Which isotropic strain gives MgTe (zinc blende) the volume per atom I wanted

At what isotropic strain does MgTe (zinc blende) reach a volume per atom of 31.4 Å³, within 0.2 Å³? I worked it out with PBEsol calculations in the unnamed code. Keep in mind that I can only compute at -3, -2.5, -2, -1.5, -1, 0, +0.5, +1, +2 and +3 %.

My first run was at 0 %, which gives 33.4 Å³.
So far the value is too high. We know that a stretched lattice has more volume per atom, so the next setting I tried was -1 %. It gave 32.4 Å³.
The straight line through the last two results hits the target around -2.00 %. The closest setting is -2 %, and that gives 31.4 Å³.
That is within the tolerance, so I stopped there.